Choosing the biaxial strain in the (001) plane that gives ZrO2 (P4_2/mnm) its target band gap

We seek the biaxial strain in the (001) plane at which ZrO2 (P4_2/mnm) has a band gap of 3.520 eV (tolerance 0.008 eV). The band gap is calculated with PBEsol, using VASP. The available settings are 0, +1.2, +2.4 and +3.6 %. Runs cannot be performed anywhere else.

A first calculation at 0 % yields 3.572 eV.

The first run, at the outermost setting, gave a value that is too high. With that, the search can only move in one direction. Next comes +1.2 %, with a result of 3.523 eV.

This is within the tolerance of the target, so the search ends here.